This section determines the biaxial strain in the (001) plane for which the mean nearest-neighbour distance of MgZnO2 (P-4m2) is 1.9803 Å within 0.0006 Å. All runs use PBEsol in GPAW. Runs are available at -1.2, 0, +1.2 and +2.4 % and at no intermediate or further settings.

The first run, at 0 %, gives 1.9726 Å. Because stretching a crystal usually moves its atoms apart, a value that is too low indicates which side to search. The next setting was +1.2 %, and the result was 1.9765 Å. A linear estimate based on the last two runs gives +2.4 %. This is rounded to the nearest available setting, +2.4 %, which gives 1.9803 Å. This is sufficiently close to the target of 1.9803 Å, so the search ends after three runs.

The table below lists all runs described above in the order in which they were carried out.

| strain (%) | mean nearest-neighbour distance (Å) |
|---|---|
| 0 | 1.9726 |
| 1.2 | 1.9765 |
| 2.4 | 1.9803 |